# Setting pressure to reach a chosen density in VGaS4 (Cmmm)

For VGaS4 (Cmmm), the question is which pressure yields a density of 3.90 g/cm³, within 0.02 g/cm³. The answer is sought through PBEsol calculations performed with VASP 6.6.1. Only the settings 0, 3, 6 and 12 GPa are accessible to the calculations.

The run at 0 GPa returns 3.76 g/cm³. At this stage the result is too low. It is known that pressure raises the density. The search therefore moves to 3 GPa, where the value is 3.90 g/cm³. The value is sufficiently close to the target of 3.90 g/cm³, and the search is complete after two runs.